LaIn2BiO6 (P-3m1): volume per atom against biaxial strain in the (0001) plane

Target: a volume per atom of 15.587 Å³ for LaIn2BiO6 (P-3m1), within 0.020 Å³. The biaxial strain in the (0001) plane is varied in PET-OMat-S runs with UPET. The only available settings are -2.4, -1.6, -0.8 and 0 %.

The first run, at 0 %, gives 15.885 Å³. The current result is too high. This points to -0.8 %, because stretching a crystal usually gives it more volume, and the run at -0.8 % gives 15.787 Å³. A straight line through the last two runs reaches the target at about -2.43 %. The nearest available setting, -2.4 %, gives 15.578 Å³. The target, 15.587 Å³, is reached within tolerance, so the search ends here after three runs.

Below are all runs from this page, in the order they were made.

| strain (%) | volume per atom (Å³) |
|---|---|
| 0 | 15.885 |
| -0.8 | 15.787 |
| -2.4 | 15.578 |